### Finding the biaxial strain in the (111) plane at which CoP3 (Im-3) reaches a set volume per atom

Aim of these runs: find the biaxial strain in the (111) plane at which the volume per atom of CoP3 (Im-3) comes to 14.63 Å³ within 0.03 Å³. Method: PET-MAD-S 1.6, program: UPET 0.3.1. My calculations are restricted to -0.75, 0, +0.75 and +1.5 %, so the answer has to come from those runs.

I start at 0 %, which gives 14.38 Å³.
Stretching a crystal usually gives it more volume. With the current value too low, that points me to +0.75 %, and the run there gives 14.53 Å³.
A straight line through the last two runs reaches the target at about +1.25 %. The nearest available setting is +1.5 %, which gives 14.69 Å³.
No setting reaches 14.63 Å³ within the tolerance. The neighbouring settings +0.75 % and +1.5 % give results on either side of it, but neither is close enough. The closest is +1.5 %, at 14.69 Å³. A straight line between the two results reaches 14.63 Å³ at about +1.22 %.